**Crystals that contain tungsten: selection by density of states near the Fermi level**

Among 11 crystals that contain tungsten, a crystal is sought whose density of states near the Fermi level is 0.245 states/eV per atom, within 0.010 states/eV per atom. Each candidate is calculated in turn with TPSS, using VASP. Before these calculations, the structures were relaxed with r2SCAN, which is not the method used here. The mean atomic mass is already known for each candidate and is listed below.

| candidate | structure | mean atomic mass (u) |
|---|---|---|
| Ta2WSi4Ge | Pmm2 | 91 |
| ZrHfW2Mo2 | Imm2 | 138 |
| NaWO2 | R-3m | 60 |
| TiTa2WSi4 | Pmm2 | 88 |
| Zr2W3Si4 | C2/m | 94 |
| ZrTa2W2C5 | Imm2 | 88 |
| TiWC | P3m1 | 81 |
| SrNbTlWO6 | F-43m | 66 |
| TaRh6W | P4/mmm | 123 |
| Pt2W3Si4 | C2/m | 117 |
| PdWGe | P4/nmm | 121 |

For crystals that contain tungsten, previous results indicate that the density of states near the Fermi level is mostly higher where the mean atomic mass is higher. Candidates are chosen accordingly.

The search begins with NaWO2. Its density of states near the Fermi level is calculated as 0.215 states/eV per atom. This is too low, so a crystal with a higher mean atomic mass is taken next: SrNbTlWO6, whose mean atomic mass is 66 u. It gives 0.247 states/eV per atom. This lies within the tolerance of the target, and the crystal is the one looked for. The search ends after two runs.